## Selecting a crystal by effective hole mass from a set of crystals that contain nitrogen

Which of 12 crystals that contain nitrogen has an effective hole mass of 0.6 mₑ, to within 0.1 mₑ? We calculate the effective hole mass for one candidate at a time, using rVV10 in VASP. The table below lists, for each candidate, the band gap obtained in earlier calculations.

| candidate | structure | band gap (eV) |
|---|---|---|
| Sc2AlN3 | R3 | 2.033 |
| H4CSN2 | Pnma | 3.131 |
| TaNbN2 | Imm2 | 0.442 |
| AlGaBN3 | P-3m1 | 1.429 |
| HgH4C3NCl2 | P-1 | 2.509 |
| H4CN2O | P-42_1m | 4.748 |
| AlB2N3 | Fmm2 | 2.962 |
| H4SeCN2 | P-42_1m | 3.078 |
| HfGeN2 | R-3m | 0.396 |
| HfSnN2F2 | P-4m2 | 1.374 |
| YAl3N4 | P-43m | 2.270 |
| H4SeCN2 | Pmc2_1 | 2.618 |

The search is guided by a trend seen in earlier results for crystals that contain nitrogen. In these, the ones with a larger band gap mostly have a larger effective hole mass as well.

For H4CN2O, our first candidate, the result is 4.7 mₑ. This is too high, so we turn to a crystal with a smaller band gap: TaNbN2, whose band gap is 0.442 eV. It gives 0.2 mₑ. The value lies below the target, so the next candidate should have a larger band gap. We take AlGaBN3, with 1.429 eV, and obtain 0.5 mₑ. This crystal is therefore the one we were looking for.